### Finding the share of Cu replaced by Au that gives ZnCu3 (P-6m2) a chosen volume per atom

Target: a volume per atom of 16.2 Å³ for ZnCu3 (P-6m2), within 0.2 Å³, reached by adjusting the share of Cu replaced by Au. Method: PET-OMAD-S, in UPET. Calculations are available only at the following settings: 0, 22.2, 44.4, 77.8 and 100 %.

Run 1 is made at 0 %. It gives 11.9 Å³. At the outer end of the range, the first run fell short of the target. This leaves one direction open, and the protocol continues with 22.2 %. The value obtained there is 12.9 Å³.

From the last two results a linear estimate of 95 % follows. The nearest available setting to this is 100 %, which gives 16.3 Å³. With this the target of 16.2 Å³ is met within the tolerance, and the search is complete.